One at a time, 10 crystals of space group P4mm that contain gallium are examined with PBE in CP2K 2026.2 to find a crystal whose lattice parameter a comes to 2.824 Å, within 0.050 Å. The candidates are listed below together with their mean atomic mass, which is known beforehand.

| candidate | mean atomic mass (u) |
|---|---|
| La2Ga4Pd3Ir | 107 |
| ZnAlGa | 54 |
| AlGaCoPd | 66 |
| LaYGa4Pt4 | 129 |
| AlGaPdPt | 100 |
| MnCr3AlGa | 51 |
| MnCr3GaSn | 67 |
| MnCr3GaIn | 66 |
| AlGaFePd | 65 |
| AlGaNiPd | 65 |

The choice of candidates is guided by a trend seen in earlier results for crystals of space group P4mm that contain gallium, in which a higher mean atomic mass is mostly accompanied by a larger lattice parameter a.

The search starts with MnCr3GaSn, which gives 2.997 Å. The result exceeds the target, and the search turns to a lower mean atomic mass. The choice is ZnAlGa, at 54 u, which yields 2.836 Å. This crystal is therefore the one sought, and the search ends here.